The question here is at which biaxial strain in the (010) plane the in-plane stress of HfTi3Si3Ge (Pm) reaches −4.96 GPa, within 0.40 GPa. I answered it with PBEsol calculations in VASP. We were limited to runs at -1.6, -0.8, +0.8 and +1.6 %.

I started at −0.8 %. This gives −2.31 GPa. So far the result is too high. Since more stretching needs more tensile stress, the next setting should be −1.6 %. The run with −1.6 % gives −4.80 GPa. This result is within the tolerance of the target. The search ends here.